For AlAgS2 (P3m1), which biaxial strain in the (10-10) plane gives an in-plane stress of -1.0 GPa, within 0.2 GPa? Each run is a PBEsol calculation in the unnamed code. The set of possible settings is fixed. It consists of -1, -0.5, +0.5 and +1 %.

The search begins at +1 %, with a result of 1.7 GPa.
Because more stretching needs more tensile stress and the current value is too high, the next setting to try is +0.5 %. This yields 0.9 GPa.
By a linear estimate the target lies near -0.69 %. The nearest setting available is -0.5 %. Result: -0.9 GPa.
This lies within the tolerance. The search ends.